Calculations with TM in VASP were used to find at which biaxial strain in the (001) plane the band gap of Ba2SnO4 (I4/mmm) came to 3.04 eV, within 0.01 eV. The settings open to the runs were limited to -1.6, -0.8, 0, +0.8 and +1.6 %.

The search began at 0 %, which gave 2.90 eV. The result lay below the target, and a second point was needed to find the direction. At +1.6 % the value was 2.77 eV.

A straight line through the last two runs reached the target at about -1.72 %. The nearest available setting was -1.6 %, which gave 3.04 eV. The result matched the target of 3.04 eV within the tolerance, and no further runs were made.

The table below gives the full list of runs described above, ordered as they were made.

\begin{tabular}{lr}
\hline
strain (\%) & band gap (eV) \\
\hline
0 & 2.90 \\
1.6 & 2.77 \\
-1.6 & 3.04 \\
\hline
\end{tabular}